**A crystal with the wanted band gap, picked from crystals that contain gallium**

Which of these 16 crystals that contain gallium has a band gap of 1.674 eV, give or take 0.070 eV? We work through them one by one with r2SCAN+D3(BJ) runs in GPAW. For a start, here is the volume per atom of each candidate from earlier calculations.

| candidate | structure | volume per atom (Å³) |
|---|---|---|
| AlGa2N3 | P3m1 | 11.20 |
| AlGa3P4 | P3m1 | 20.32 |
| GaInSbP | P3m1 | 26.80 |
| Ga4Se3S | Cm | 23.81 |
| GaInSe2 | R3m | 26.77 |
| Ga4As3P | Cm | 21.98 |
| Ga2CS | R3m | 16.09 |
| GaP | wurtzite | 20.30 |
| GaTe | Cm | 30.20 |
| GaIn3Sb4 | Amm2 | 32.82 |
| GaIn2Se4 | P3m1 | 27.25 |
| NbGaTe2Se2 | P-6m2 | 23.87 |
| GaIn3Te4 | P3m1 | 34.30 |
| AlGa3AsP3 | R3m | 20.85 |
| GaSe | R-3m | 24.55 |
| GaInS2 | P-6m2 | 23.85 |

Earlier results for crystals that contain gallium show that those with a larger volume per atom mostly have a smaller band gap, which helps pick the next candidate. We started with Ga4Se3S. Its band gap comes out at 1.566 eV. Below target. Next is Ga4As3P, with a smaller volume per atom (21.98 Å³). Result: 1.238 eV. Not what the rule of thumb predicted: Ga4As3P is further off. Volume per atom isn't everything here. On to the next. Since the result is too low, the next candidate has a smaller volume per atom. GaP (20.30 Å³) gives 1.776 eV. Going by a linear estimate, the target sits at a volume per atom of about 20.62 Å³. We ran AlGa3AsP3 (20.85 Å³), the closest left, and got 1.665 eV. This is the crystal we were looking for, found after four runs.